### Which of the crystals of space group R3m has the wanted density

The task: among 13 crystals of space group R3m, find one with a density of 5.55 g/cm³, within 0.20 g/cm³. Each candidate is calculated in turn with PBEsol in the unnamed code.

Each candidate comes with a known mean atomic mass:

| candidate | mean atomic mass (u) |
|---|---|
| Zn4Se3S | 66.3 |
| ZrNbMoC2 | 60.8 |
| Ga2In3As5 | 85.9 |
| Cs4NaLiCo2F12 | 45.4 |
| LaB3C3 | 29.6 |
| ZnCdO2 | 52.4 |
| Ti2VMo2N5 | 40.9 |
| Ti3CO8 | 23.6 |
| Al3GaInP5 | 42.0 |
| Si5Ge3 | 44.8 |
| RbLiTaNbO6 | 46.2 |
| SnTe | 123.2 |
| Al2CO | 20.5 |

A rule from earlier results applies to crystals of space group R3m. Those with a higher mean atomic mass mostly have a higher density. So the mean atomic mass guides the choice.

We start with Si5Ge3. The result is 3.55 g/cm³.

Below target, so the search turns to a higher mean atomic mass. Ga2In3As5 has 85.9 u and gives 5.49 g/cm³.

The search ends with Ga2In3As5. Its value of 5.49 g/cm³ lies within the tolerance. Total: two runs.